## Finding the biaxial strain in the (001) plane that gives ZrHf3TiN5 (Imm2) a chosen density

At which biaxial strain in the (001) plane does the density of ZrHf3TiN5 (Imm2) reach 10.856 g/cm³, within 0.020 g/cm³? We answer this with r2SCAN calculations in VASP 6.6.1. The calculations cover only the settings -1.5, -0.75, 0, +0.75 and +1.5 %.

The search opens with a run at 0 %. It yields 10.959 g/cm³. The value so far is too high. Since stretching a crystal usually lowers its density, the next run moves to +0.75 %, which gives 10.852 g/cm³. With this value inside the tolerance, the search stops. It takes two runs in all. Interpolation places the setting for exactly 10.856 g/cm³ at about +0.722 %.